I tried to identify which of 12 crystals that contain tin has a Debye temperature matching 323 K within 10 K. For this I ran vdW-DF-cx calculations in SIESTA, one candidate at a time. I started from the known mean atomic mass of the candidates, listed below.

\begin{tabular}{lrr}
\hline
candidate & structure & mean atomic mass (u) \\
\hline
Si3Sn & P-4m2 & 51 \\
GeSnPb2 & P-4m2 & 151 \\
CdSn2Se2S & P3m1 & 90 \\
SiSnC2 & P-4m2 & 43 \\
Li2SnPb & P4/mmm & 85 \\
ZnCuAgSnS4 & I-4 & 60 \\
ZnAg2SnS4 & I-42m & 66 \\
OsSnSe & Pmn2\_1 & 129 \\
LiMgPtSn & F-43m & 86 \\
KLaSn2O6 & P4/mmm & 51 \\
Mg2Sn & antifluorite & 56 \\
CsSnBr3 & cubic perovskite & 98 \\
\hline
\end{tabular}

Since earlier results for crystals that contain tin show that a higher mean atomic mass mostly means a lower Debye temperature, I used the mean atomic mass to decide where to look next. For ZnAg2SnS4, the first candidate, I got a Debye temperature of 218 K. This was too low, so I chose a crystal with a lower mean atomic mass next: SiSnC2, whose mean atomic mass is 43 u. It gave 653 K. Using the last two results for a linear estimate, I expected the target at a mean atomic mass of about 60 u. Among the remaining crystals, ZnCuAgSnS4 with 60 u was the nearest, and its result was 241 K. I drew a straight line through my last two results, which reaches the target at a mean atomic mass of roughly 57 u. I therefore chose Mg2Sn, whose mean atomic mass is 56 u, and got 321 K. This crystal matches the target of 323 K within the tolerance, which ended my search.